# Which pressure brings the volume per atom of HfO2 (P4_2/nmc) to its target value

Using PBE in Quantum ESPRESSO, we searched for the pressure that brings the volume per atom of HfO2 (P4_2/nmc) to 10.435 Å³, with a tolerance of 0.040 Å³. Only the settings 0, 5, 10, 15 and 20 GPa were available for runs, and no values between them have been computed.

A first run at 0 GPa yielded 11.336 Å³. Since pressure lowers the volume per atom, and the value found so far was too high, the search shifted to 10 GPa, where the result was 10.779 Å³.

The last two runs, joined by a straight line, point to about 16.2 GPa. At 15 GPa, the nearest setting we could use, the calculation gave 10.557 Å³. A straight line through the last two runs reaches the target at about 17.7 GPa. The nearest available setting is 20 GPa, and the run there gave 10.359 Å³. The search ended without a setting that meets the tolerance. The target of 10.435 Å³ lies between the results for the neighbouring settings 15 GPa and 20 GPa, but neither comes close enough, and the nearer of the two is 20 GPa with 10.359 Å³. A straight line between the two results reaches the target at about 18.1 GPa.

The runs discussed in this report are summarised below, arranged in the order in which they were performed.

| pressure (GPa) | volume per atom (Å³) |
|---|---|
| 0 | 11.336 |
| 10 | 10.779 |
| 15 | 10.557 |
| 20 | 10.359 |